The task is to find, among 13 antimony-doped crystals, a crystal whose maximum gap near the Fermi level is 0.32 eV within 0.08 eV. Each candidate is computed in turn with r2SCAN in VASP. From earlier calculations we already have the distance to the site's neighbours for every candidate:

```
candidate   crystal structure                      defect  mean distance to neighbours (Å)
In2Si2O7                Fd-3m  Sb-doped, cell of 44 atoms                           1.9656
SiSn                      R3m  Sb-doped, cell of 30 atoms                           2.7136
HgZnTe2                   R3m  Sb-doped, cell of 28 atoms                           2.9993
ZnSnO3                    R-3  Sb-doped, cell of 40 atoms                           2.0304
Cr2CdS4                spinel  Sb-doped, cell of 28 atoms                           2.5855
Si9Ge                     I-4  Sb-doped, cell of 30 atoms                           2.5745
Si                    diamond  Sb-doped, cell of 54 atoms                           2.5567
Sr3Sn2O7                 Cmcm  Sb-doped, cell of 24 atoms                           2.0532
Al2O3                    R-3c  Sb-doped, cell of 40 atoms                           2.1935
Al5GaAs2P4                 Cm  Sb-doped, cell of 36 atoms                           2.5863
Zn2Sn3O8               P6_3mc  Sb-doped, cell of 26 atoms                           2.1806
Si3Sn                   P-4m2  Sb-doped, cell of 32 atoms                           2.5941
Ga7Te10                   R32  Sb-doped, cell of 34 atoms                           2.6422
```

Earlier results for antimony-doped crystals show that those with a larger distance to the site's neighbours mostly have a smaller maximum gap near the Fermi level. This guides the choice of the next candidate.

The first candidate is Sb-doped ZnSnO3, whose maximum gap near the Fermi level comes out as 1.92 eV.

To bring the result down, the search picks a crystal with a larger distance to the site's neighbours: Sb-doped Si (2.5567 Å). It gives 0.78 eV.

The last two results, joined by a straight line, point to a distance to the site's neighbours of about 2.7691 Å. Nearest among those left is Sb-doped SiSn (2.7136 Å), which yields 0.38 eV.

With this crystal the search ends after three runs.